This section determines the share of Fe replaced by Mo at which the mean nearest-neighbour distance of Fe3Ni2 (C2/m) reaches 2.5262 Å, within 0.0070 Å, using EAM calculations in LAMMPS 22 Jul 2025. Calculations are available only at the settings 0, 33.3, 66.7 and 100 %.

The first run, at 33.3 %, gives 2.4976 Å. The result lies below the target. Since one run alone does not indicate the direction, a second run follows at 100 %, giving 2.5918 Å. Following a straight line through the two latest results leads to about 54 %. The nearest setting, 66.7 %, produces 2.5309 Å. With the result inside the tolerance, the search is complete after three runs.